Among 11 crystals that contain iodine, which has a density of 5.19 g/cm³, within 0.07 g/cm³? We calculate the density for one candidate after another with PET-MAD-S 1.6 in UPET. The candidates and their known mean atomic masses:

| candidate | structure | mean atomic mass (u) |
|---|---|---|
| Na3CuI4 | P-43m | 80.0 |
| Sr2TlAsI2 | P-6m2 | 118.1 |
| Na2CuSbI6 | P4/m | 99.3 |
| KIF4 | I4/mcm | 40.3 |
| CsRbSnI6 | F-43m | 122.1 |
| Cs2PdI2Br4 | I4/mmm | 105.1 |
| Mg2IBr3 | P-6m2 | 69.2 |
| LiAlPI | P6_3mc | 47.9 |
| Cs3RbI2Br2 | R-3m | 112.2 |
| Cu3I2Br | Imm2 | 87.4 |
| Cs2TeI4Cl2 | I4/mmm | 108.0 |

For crystals that contain iodine, earlier results indicate that the density is mostly higher where the mean atomic mass is higher. The choice of candidates follows this trend.

A first calculation, for Na2CuSbI6, yields a density of 4.51 g/cm³. This is too low, so a crystal with a higher mean atomic mass is tried next: Sr2TlAsI2, whose mean atomic mass is 118.1 u. It gives 5.17 g/cm³. The condition is satisfied, and the search is complete after two runs.